Among 9 crystals that contain tellurium, we look for a formation energy of -0.297 eV/atom within 0.020 eV/atom. Candidates are run one after another with revPBE+D3(BJ) in SIESTA 5.4.2. For each candidate, the volume per atom from earlier calculations is as follows.

\begin{tabular}{lrr}
\hline
candidate & structure & volume per atom (Å³) \\
\hline
Ga8Te2Se3S3 & P3m1 & 24.19 \\
CdHg2Te3 & Imm2 & 34.73 \\
Mg4As2Te & P-6m2 & 29.13 \\
ZnHg4Te4Se & R3m & 32.62 \\
ZnCd2Te2Se & P3m1 & 29.80 \\
MgHg4Te4Se & R3m & 33.39 \\
CaMgTeSe & R3m & 25.15 \\
BiSbTe2Se & R3m & 30.84 \\
Al8Te2Se3S3 & P3m1 & 23.91 \\
\hline
\end{tabular}

The choice is guided by earlier results for crystals that contain tellurium: where the volume per atom is larger, the formation energy is mostly higher as well.

First up is BiSbTe2Se: -0.269 eV/atom. Above target, so we choose a smaller volume per atom. ZnCd2Te2Se (29.80 Å³) gives -0.262 eV/atom. With ZnCd2Te2Se, the value moved away from the target despite the rule of thumb. Since volume per atom does not settle it alone, the search continues. With the result too high, we turn to Mg4As2Te, which has a smaller volume per atom (29.13 Å³). Result: -0.311 eV/atom. With this result, the crystal that was looked for is found after three runs.